### Finding the biaxial strain in the (0001) plane at which BiSbTeSe2 (R3m) reaches the wanted density

The question is at which biaxial strain in the (0001) plane the density of BiSbTeSe2 (R3m) reaches 6.97 g/cm³, within 0.01 g/cm³. I answer it with PBE+D3(BJ) calculations in GPAW. The available runs cover -1.2, 0, +1.2 and +2.4 %, with nothing in between.

The first run, at 0 %, gives 7.11 g/cm³. So far the value comes out too high. I choose +1.2 % next because stretching a crystal usually lowers its density, and it gives 7.04 g/cm³.

Going by a straight line through the last two points, the target lies at about +2.4 %. So I take +2.4 %, the nearest setting, which gives 6.97 g/cm³. That is within the tolerance, and the search stops here.